**Identification of a crystal with a given maximum gap near the Fermi level among point defects in crystals that contain magnesium**

It was to be determined which of 8 point defects in crystals that contain magnesium has a maximum gap near the Fermi level of 1.40 eV within 0.07 eV. Candidates were calculated one after the other using VASP 6.6.1 at the PBEsol level. The table below gives the distance to the site's neighbours of each candidate, as obtained in earlier calculations.

| candidate | crystal structure | defect | mean distance to neighbours (Å) |
|---|---|---|---|
| Mg2AsI | P3m1 | 11.1% Te, −0.75% biaxial strain in the (0001) plane | 2.77 |
| MgO | rock salt | In-doped, cell of 32 atoms | 2.25 |
| Mg2SiSnN4 | I-4 | In-doped, +3% biaxial strain in the (001) plane, cell of 32 atoms | 2.12 |
| MgCd2SeS2 | Cm | Br-doped, −2.4% biaxial strain in the (11-20) plane, cell of 24 atoms | 2.76 |
| MgZn2O3 | Cmc2_1 | 16.7% N | 1.99 |
| MgAlInO4 | Imma | Si-doped, cell of 28 atoms | 1.82 |
| MgZn2Se3 | P3m1 | Al-doped, cell of 24 atoms | 2.46 |
| Mg3ZnO4 | Pm-3m | Ag-doped, cell of 32 atoms | 2.25 |

The selection is guided by earlier results for point defects in crystals that contain magnesium, in which a larger distance to the site's neighbours mostly went with a smaller maximum gap near the Fermi level.

The search was started with Mg2AsI with 11.1% Te. Its maximum gap near the Fermi level was found to be 0.96 eV. Since the last result was too low, a candidate with a smaller distance to the site's neighbours was taken. For Al-doped MgZn2Se3 (2.46 Å), 1.35 eV was obtained. This crystal meets the tolerance and is recorded as the result of the search, which required two runs.